At which pressure does the density of Cu3Pt (Cu3Au type) come to 12.45 g/cm³, within a tolerance of 0.04 g/cm³? To answer this, a series of PBE calculations was run in VASP 6.6.1. Calculations are available only at 0, 2.5, 5 and 7.5 GPa, so the answer can be given only in terms of these settings.

A first calculation at 7.5 GPa gives a value of 12.86 g/cm³. It is established that pressure raises the density. As the value found up to this point is too high, the search continued at 2.5 GPa, where the calculation gave 12.53 g/cm³. Since the step moved towards the target but did not reach it, the next run goes further in the same direction, to 0 GPa, and returns 12.35 g/cm³. The search ends without a setting that meets the tolerance. The target of 12.45 g/cm³ lies between the results at the neighbouring settings 0 GPa and 2.5 GPa, yet neither comes close enough, the nearer being 2.5 GPa with 12.53 g/cm³. A straight line between the two results would reach the target at about 1.4 GPa.